We wish to determine the pressure for which CoSi2 (fluorite) has a lattice parameter a of 5.2638 Å, allowing a tolerance of 0.0020 Å. Each trial is a calculation with r2SCAN, carried out in VASP. Only the settings 0, 2, 4 and 6 GPa may be used for runs. Intermediate values are not accessible.

We begin at 0 GPa, which yields 5.3135 Å.
We know from physics that pressure usually shortens the lattice parameters. With the present value too high, the appropriate next setting is 2 GPa, and the calculation there gives 5.2963 Å.
A straight line through the last two runs reaches the target at about 5.8 GPa. The nearest available setting is 6 GPa, which gives 5.2637 Å.
This lies within the tolerance of the target, and the search ends here after three runs.